Out of 13 crystals with the rock-salt structure, which has a lattice parameter a of 5.79 Å, within 0.09 Å? I computed candidates one after another with CHGNet 0.3.0 in the chgnet package. The table gives the mean atomic mass, known beforehand for all candidates.

```
candidate	mean atomic mass (u)
PbSe	143.09
BaSe	108.15
TiN	30.94
HfC	95.25
SnS	75.38
GaP	50.35
CaO	28.04
HfN	96.25
PbTe	167.40
CeTe	133.86
ErAs	121.09
ZrN	52.62
TaN	97.48
```

Among crystals with the rock-salt structure, those with a higher mean atomic mass have mostly had a larger lattice parameter a in earlier results. That guides which candidate to try.

First candidate CeTe, result 6.36 Å. Above the target. A lower mean atomic mass is tried with BaSe (108.15 u), which gives 6.65 Å. The result of BaSe moved away from the target, so the mean atomic mass is only part of the picture. Since the value is too high, the next candidate is SnS, whose mean atomic mass is lower (75.38 u). Result: 5.85 Å. That is the one, so no further candidates need to be checked.